The task is to find, among 13 crystals that contain germanium, one with a minimum direct gap of 4.701 eV, to within 0.200 eV. Each candidate needs its own HSE06 calculation in the unnamed code. All calculations use geometries relaxed beforehand with PBEsol. The mean atomic mass is known for all candidates and appears in the following table.

| candidate | mean atomic mass (u) |
|---|---|
| Na6WGeO8 (P2) | 32.7 |
| Ti2GeSnO8 (Pmmm) | 34.6 |
| GeSnTe2 (R-3m) | 111.6 |
| K2Ag2SiGeO6 (C2) | 40.9 |
| Rb2Ag2SiGeO6 (C2) | 48.6 |
| Hf3GeO8 (C2) | 61.3 |
| GeO2 (P2_1/c) | 34.9 |
| Si3GeO8 (Cmmm) | 23.7 |
| Si2GeSnO8 (Imm2) | 31.3 |
| ZrTiGe2O6 (I4mm) | 38.0 |
| Ru4SiGe3 (R3) | 81.3 |
| HfSiGeSnO8 (Imm2) | 43.8 |
| Si4GeSn3 (Cm) | 67.6 |

Past results for crystals that contain germanium guide the search. In these crystals a higher mean atomic mass mostly means a smaller minimum direct gap. ZrTiGe2O6 comes first, with a minimum direct gap of 3.794 eV. The result lies below the target. You move to a lower mean atomic mass and pick Si3GeO8 (23.7 u), which yields 5.979 eV. A straight line through the last two results puts the target at a mean atomic mass of about 32.1 u. Of the candidates left, Na6WGeO8 comes nearest with 32.7 u, and it gives 4.614 eV. The value is close enough to 4.701 eV, so this crystal is the answer.